Finding the biaxial strain in the (001) plane that gives InTe (C2/m) a chosen density

We want to find the biaxial strain in the (001) plane at which InTe (C2/m) has a density of 6.43 g/cm³, give or take 0.01 g/cm³. To do so, we run calculations with PBE+D3(BJ) in CP2K. Only the following settings can be computed: -4.5, -3, -1.5 and 0 %.

We begin at 0 %, which gives 6.49 g/cm³. The first run already used a setting at one end of the available range, and its result came out too high. That leaves only settings on one side to try, so the next run uses -3 %. It gives 6.41 g/cm³.

With the target caught between -3 % and 0 %, a run at -1.5 % comes next. The result is 6.47 g/cm³. Two adjacent settings, -3 % and -1.5 %, produce results on opposite sides of 6.43 g/cm³, but both are too far from it to count. The search therefore finds no suitable setting. The closest result belongs to -3 %, at 6.41 g/cm³, and linear interpolation between the two puts the target near -2.5 %.